# Crystals of three elements selected by their Debye temperature

One by one, 12 crystals of three elements are calculated with EAM in LAMMPS 22 Jul 2025, with the goal of finding a Debye temperature of 425 K within 7 K. The following table gives the mean atomic mass, already available for all candidates.

| candidate | mean atomic mass (u) |
|---|---|
| Fe2Ni9Pt (P-3m1) | 69.58 |
| Fe2Ni3Pd3 (Pm) | 75.88 |
| FePt2Mo (Pmmm) | 135.49 |
| Co3Ni3Cu2 (P4mm) | 60.00 |
| FeNi2Pt (Imma) | 92.08 |
| Fe6CoPd (Amm2) | 62.55 |
| CoNiPd2 (P2/m) | 82.62 |
| Ti2NiW (P4/mmm) | 84.57 |
| AlCu3Pt (R3m) | 82.54 |
| AgAu3Pd2 (C2/m) | 151.94 |
| Fe3Ni3Pt (R3m) | 76.96 |
| Fe5Ni2Pt3 (P4/mmm) | 98.19 |

For crystals of three elements, earlier results indicate that the Debye temperature is mostly lower where the mean atomic mass is higher. This relation helps in choosing which candidate to try. The search starts with Ti2NiW, whose Debye temperature is found to be 358 K. That falls short of the target, which points to a lower mean atomic mass. The next candidate is Co3Ni3Cu2 (60.00 u), and it yields 424 K. Since this result falls within the tolerance, this is the crystal that was sought, found after two runs.